A numerical search through crystals that contain tantalum for a wanted bulk modulus

Aim: a crystal among 13 crystals that contain tantalum with a bulk modulus of 254.1 GPa, within 7.0 GPa. Method: PET-OMat-S in UPET, one candidate at a time. For each candidate the formation energy is available from earlier calculations and is listed here.

```
candidate   structure  formation energy (eV/atom)
Ta4Co4NiRu     P4/mmm                       −0.15
Sc3Ta3Cd2       P-4m2                        0.15
Ta3NbN4          C2/c                       −1.10
TiTa5C2N4          Cm                       −0.94
TiTaAl4          P2/m                       −0.34
TiTaAlRu         Pmmm                       −0.37
TaNb2Ru9         Cmmm                       −0.13
TaNbGa6          Cmme                       −0.23
Ta3Mn3Sb2        Pmm2                        0.08
ZrTaCu2          Pmma                        0.03
ZrTaNbVC4         R3m                       −0.61
Ta2VC3            P-6                       −0.08
Ta6AlPt         P-4m2                       −0.30
```

Earlier results for crystals that contain tantalum show that those with a higher formation energy mostly have a lower bulk modulus. I use this to guide the choice of the next candidate.

I start with Ta2VC3. Its bulk modulus comes out as 246.9 GPa. The last value is too low. I continue with TaNb2Ru9, whose formation energy of −0.13 eV/atom is lower, and get 252.5 GPa. That matches the target of 254.1 GPa within the tolerance, and I stop after two runs.